### Finding the biaxial strain in the (001) plane that gives Si2GeN4 (Imma) the wanted volume per atom

The question here is at which biaxial strain in the (001) plane the volume per atom of Si2GeN4 (Imma) reaches 8.93 Å³, within 0.02 Å³. I answer it with calculations using PBEsol in VASP 6.6.1. For reference, the settings that can be run are -1.6, -0.8, 0, +0.8 and +1.6 %. Values in between cannot be computed directly.

First run: at 0 %, the value is 8.85 Å³.

So far the result is too low. It is known that stretching a crystal usually gives it more volume. That points to +0.8 % as the next setting, and it gives 8.94 Å³.

The result is within the tolerance, so no further runs are needed. The search took two runs in total.